The minimum direct gap of Na2S (P6_3/mmc) was calculated with GPAW at the r2SCAN level for several values of the pressure, until a value of 2.75 eV was reached within 0.03 eV. The crystal structures had been relaxed beforehand with PBE. Only the settings 0, 2, 4 and 8 GPa could be sampled in the calculations.

A first run at 0 GPa gave 2.37 eV.

The first run was performed at an end of the range of settings and fell short of the target. The remaining candidates therefore lay on one side only, and the calculation was repeated with 4 GPa, giving 2.74 eV.

This result agrees with the target within the tolerance, so that no further runs were required.